Finding a target shear modulus within crystals that contain nitrogen

I look among 16 crystals that contain nitrogen for one with a shear modulus of 149.99 GPa within 5.00 GPa, calculating each candidate in turn with MACE-MPA-0 in MACE. For each candidate, the formation energy is available from earlier calculations:

```
candidate   structure  formation energy (eV/atom)
Zr3NbC2N2        R-3m                     -1.2602
AlCdNO         Pmc2_1                     -1.3564
Ta2Nb3CN4        P3m1                     -0.8926
HfNbNO3          P2_1                     -2.6792
ZrNbCN         P4/mmm                     -1.1445
Zr4Nb2N3         C2/m                     -1.1380
ScZn2PN4          I-4                     -0.7434
ZrNbCN         P4/nmm                     -1.1675
CdGeN2           P3m1                      0.2429
Si2GeSn3N8         Pm                     -0.2349
ScAl4Ga3N8         Cm                     -1.1074
Al2B3P3N2          Cm                     -0.3683
Cr4MoN5          R-3m                     -0.3521
BaLi4N2      I4_1/amd                     -0.4034
ZrNbCrN3         Imm2                     -1.0106
Al3AsPN          P3m1                     -0.5718
```

Earlier results for crystals that contain nitrogen show that those with a higher formation energy mostly have a lower shear modulus. I used this to choose among the candidates.

The first candidate is Zr3NbC2N2, with a shear modulus of 156.89 GPa. Since the value is above the target, I choose ZrNbCN (P4/nmm), whose formation energy is higher at -1.1675 eV/atom. Its result is 149.87 GPa. This crystal meets the target of 149.99 GPa, which ends the search.